Task: among 12 crystals that contain hafnium, locate one whose bulk modulus lies within 6.0 GPa of 214.6 GPa. Each candidate gets its own MACE-MPA-0+D3(BJ) calculation in MACE 0.3.16.

Earlier calculations give the formation energy for each candidate, listed in the table below.

| candidate | structure | formation energy (eV/atom) |
|---|---|---|
| HfIn2GeO7 | Cm | -2.28 |
| HfO2 | P4_2/nmc | -3.77 |
| ZrHfCl8 | P2 | -2.04 |
| HfO2 | rutile | -3.76 |
| Hf2AsBrO2 | P2_1 | -2.26 |
| Hf2PtS6 | C2/m | -1.20 |
| HfGeO4 | P2_12_12 | -2.75 |
| ZrHf2TiS8 | C2/m | -1.60 |
| BaHf2PbO6 | Pmm2 | -3.20 |
| SrCaHf2O6 | P4/mmm | -3.55 |
| KLaHfSnO6 | P4mm | -2.97 |
| HfCd2GeO6 | R3 | -2.18 |

Earlier results for crystals that contain hafnium show that those with a higher formation energy mostly have a lower bulk modulus. This guides the choice of candidates.

We start with HfCd2GeO6 and get 170.7 GPa. Too low. We pick KLaHfSnO6 with a lower formation energy of -2.97 eV/atom and obtain 166.5 GPa. The value for KLaHfSnO6 drifts away from the target. The formation energy guides the search only in part, and we proceed. We need a higher value and turn to HfO2 (rutile), with a lower formation energy of -3.76 eV/atom. It returns 218.2 GPa. That matches 214.6 GPa, and the search ends with this crystal after three runs.